Search for the biaxial strain in the (0001) plane that brings the volume per atom of Si7Sn (P3m1) to 21.38 Å³, within 0.05 Å³. The values are calculated with r2SCAN in VASP 6.6.1. The set of possible settings is fixed. It consists of -1, 0, +1 and +2 %.

A first calculation at +2 % yields 22.45 Å³. Because stretching a crystal usually gives it more volume and the current value is too high, the next setting to try is 0 %. This yields 21.72 Å³. The last two runs define a straight line. It hits the target near −0.9 %. The run at −1 %, the nearest setting, gives 21.36 Å³. The tolerance is met. The search stops here.

For reference, all runs are shown below in order of execution.

```
strain (%)  volume per atom (Å³)
2                          22.45
0                          21.72
−1                         21.36
```